## Crystals of space group Amm2 screened for a target effective hole mass

The aim is to identify, among 10 crystals of space group Amm2, one whose effective hole mass equals 0.627 mₑ within 0.050 mₑ. Each candidate is calculated separately in VASP using r2SCAN.

For each candidate, the minimum direct gap is available from earlier work and appears in the table below.

| candidate | minimum direct gap (eV) |
|---|---|
| HfTiGe2O6 | 2.733 |
| Sc2AlIn3N6 | 2.039 |
| Sc5GaN6 | 1.906 |
| B4AsP3 | 1.464 |
| Li8GeSnO8 | 3.938 |
| Ca8Bi3AsO2 | 1.601 |
| KHf2BiO6 | 4.427 |
| ZrSiPb2O6 | 2.787 |
| SrCaHf2O6 | 4.498 |
| YSc2Al3N6 | 1.469 |

Previous results for crystals of space group Amm2 suggest that the effective hole mass is mostly larger when the minimum direct gap is larger, and the candidates are chosen accordingly.

Ca8Bi3AsO2 is taken as the starting candidate, and its effective hole mass is found to be 0.260 mₑ. This lies below the target. With its larger minimum direct gap of 2.039 eV, Sc2AlIn3N6 is calculated next and gives 1.552 mₑ. From the last two results, a linear estimate suggests a minimum direct gap of about 1.725 eV. The nearest candidate still available is Sc5GaN6, with a minimum direct gap of 1.906 eV. It returns 0.382 mₑ. The search ends here without a match. Judging by the results obtained so far and by the rule that guided the search, the crystal sought should have a minimum direct gap between 1.906 eV and 2.039 eV, yet none of the candidates not yet computed falls within that interval. The closest value found was that of Sc5GaN6, at 0.382 mₑ.